The density of states near the Fermi level of crystals that contain titanium and the search for a specified value

Calculations with LDA (VWN), performed in FLEUR MaX-R8.1 for one candidate at a time, are used to find which of 13 crystals that contain titanium has a density of states near the Fermi level of 0.87 states/eV per atom to within 0.02 states/eV per atom. The crystal structures used in these calculations had previously been relaxed with PBEsol.

The mean atomic mass of each candidate is already known and is listed below.

| candidate | structure | mean atomic mass (u) |
|---|---|---|
| Ti3PtSi4 | Pm | 56.38 |
| CsTiICl2 | P4/mmm | 75.72 |
| TiWGe | P-62m | 101.45 |
| TiTaGe2O6 | Fm-3m | 47.01 |
| HfTiSi2 | Pmc2_1 | 70.63 |
| TiMoC2 | P-6m2 | 41.96 |
| HfTiSi2 | Cmmm | 70.63 |
| ZrTiN2 | Pmmn | 41.78 |
| ZrTi2WC4 | R-3m | 52.36 |
| TiRu2BiO6 | R3 | 55.50 |
| Ti3PbB | Pm-3m | 72.32 |
| TiPt2 | Cmmm | 146.01 |
| ZrTi2TaSi4 | Pmmm | 60.03 |

In earlier results for crystals that contain titanium, the crystals with a higher mean atomic mass mostly also have a higher density of states near the Fermi level. The search makes use of this.

ZrTiN2 is calculated first. Its density of states near the Fermi level is 0.38 states/eV per atom. This is too low, so a crystal with a higher mean atomic mass is taken next. The choice is TiWGe, with a mean atomic mass of 101.45 u, and it gives 0.90 states/eV per atom. This is too high, so a crystal with a lower mean atomic mass is taken next. The choice is CsTiICl2, with a mean atomic mass of 75.72 u, and it gives 0.86 states/eV per atom. This crystal therefore meets the target of 0.87 states/eV per atom, and the search concludes after three runs.